We now seek, among 14 crystals of space group P6_3mc, a crystal with a band gap of 1.347 eV, allowing 0.100 eV. The band gap is obtained with AM05 in VASP for one candidate after another. The geometry of each crystal comes from an earlier relaxation with PBEsol, which is a different method from the one used here. The table below gives the mean atomic mass of each candidate, which is known beforehand.

\begin{tabular}{lr}
\hline
candidate & mean atomic mass (u) \\
\hline
Al2GaN3 & 28 \\
MgS & 28 \\
GeSiC2 & 31 \\
HfSiC2 & 58 \\
TaSiC2 & 58 \\
CrN & 33 \\
WN & 99 \\
ScAl2N3 & 23 \\
VSiC2 & 26 \\
TiSiC2 & 25 \\
NbSiC2 & 36 \\
SiC & 20 \\
Al2BN3 & 18 \\
MoN & 55 \\
\hline
\end{tabular}

Within crystals of space group P6_3mc, earlier results show a higher mean atomic mass mostly paired with a smaller band gap, and this is what guides the choice here.

The first candidate is ScAl2N3, whose band gap comes out as 3.198 eV. Since the value is too high, the next candidate is MoN, with a higher mean atomic mass of 55 u. Its result is 0.000 eV. A straight line through the last two points meets the target at a mean atomic mass of about 42 u. The nearest candidate left, NbSiC2 with 36 u, gives 0.000 eV. The result lies below the target. We therefore turn to a crystal with a lower mean atomic mass, namely TiSiC2 (25 u), and obtain 0.977 eV. After four runs, the search stops here with nothing found. Read together with the rule that guided the choice of candidates, the results place the mean atomic mass of the wanted crystal between 23 u and 25 u. No candidate that remains untried has a mean atomic mass in that interval, and the nearest value obtained was 0.977 eV, for TiSiC2.